Which of 9 crystals of three elements has a band gap of 2.50 eV, within 0.10 eV? We answer this by calculating the band gap of one candidate after another with evGW0@PBEsol in VASP. The calculations start from structures previously relaxed with PBEsol.

For each candidate, the mean atomic mass is available in advance, as listed below.

| candidate | mean atomic mass (u) |
|---|---|
| VCu3S4 (P-43m) | 46.23 |
| CdZnS2 (P3m1) | 60.48 |
| MgZnS2 (P-4m2) | 38.45 |
| GaInP2 (P3m1) | 61.62 |
| Al3InP4 (Amm2) | 39.96 |
| InAgO2 (R-3m) | 63.67 |
| InAgS2 (R-3m) | 71.70 |
| MgZnS2 (P3m1) | 38.45 |
| GaAlP2 (P3m1) | 39.66 |

Among crystals of three elements, a higher mean atomic mass mostly goes with a smaller band gap, according to earlier results. The search uses this trend.

As the first candidate, VCu3S4 has a band gap of 2.62 eV.

This is above the target, so a crystal with a higher mean atomic mass is next: GaInP2, with 61.62 u. It gives 1.50 eV.

To raise the result, we select CdZnS2, with a lower mean atomic mass of 60.48 u. Its value is 2.54 eV.

With a result matching 2.50 eV, this crystal is the one sought, identified after three runs.